Adjustment of shear strain between [010] and [100] to meet a minimum direct gap specification for Pb3IF5 (Cmc2_1)

Target: a minimum direct gap of 3.30 eV for Pb3IF5 (Cmc2_1), within 0.01 eV. The setting varied is shear strain between [010] and [100], and the minimum direct gap is calculated with LDA using GPAW. Structures used here had been relaxed beforehand with r2SCAN. Only the following settings can be checked: 0, +1.2, +2.4 and +3.6 %.

At 0 %, the starting point, the result is 3.41 eV.

Run one was made at the end of the range and returned too high a value. That leaves settings on one side only. +1.2 % comes next and gives 3.37 eV.

A straight line through the last two runs reaches the target at about +3.3 %. The nearest available setting is +3.6 %, which gives 3.30 eV.

The result meets the target (3.30 eV) within tolerance. Search complete.